**A search by lattice parameter a among crystals of the CsCl type that contain cobalt**

We search 13 crystals of the CsCl type that contain cobalt for one whose lattice parameter a equals 2.848 Å within 0.010 Å. Each candidate in turn gets a calculation with PET-OMat-S in UPET 0.3.1.

We start from the mean atomic mass of each candidate, which the table gives:

| candidate | mean atomic mass (u) |
|---|---|
| TaCo | 120 |
| ZnCo | 62 |
| CoAg | 83 |
| NbCo | 76 |
| CoSn | 89 |
| MnCo | 57 |
| BeCo | 34 |
| CoGe | 66 |
| AlCo | 43 |
| HfCo | 119 |
| GaCo | 64 |
| CoSi | 44 |
| InCo | 87 |

Earlier results for crystals of the CsCl type that contain cobalt show that those with a higher mean atomic mass mostly have a larger lattice parameter a, and this guides the choice of the next candidate.

The search starts with CoAg, whose lattice parameter a comes out as 3.068 Å. The result lies above the target. We therefore turn to CoSi, whose mean atomic mass of 44 u is lower, and obtain 2.785 Å. Joining the last two results by a straight line, we expect the target at a mean atomic mass of about 53 u. MnCo, at 57 u, lies nearest and gives 2.851 Å. So the search ends here, with the crystal it looks for.